The aim is a density of 7.51 g/cm³ for YNi4B (P6/mmm), within 0.02 g/cm³, and the setting to vary is the biaxial strain in the (10-10) plane. Each run is a PBEsol calculation in GPAW. My calculations are limited to the following settings: 0, +1.2, +2.4 and +3.6 %.

The first run, at 0 %, gives 7.73 g/cm³. The value so far is too high. Since stretching a crystal usually lowers its density, I move to +2.4 %, which gives 7.51 g/cm³. This is near enough to 7.51 g/cm³, and the search is finished.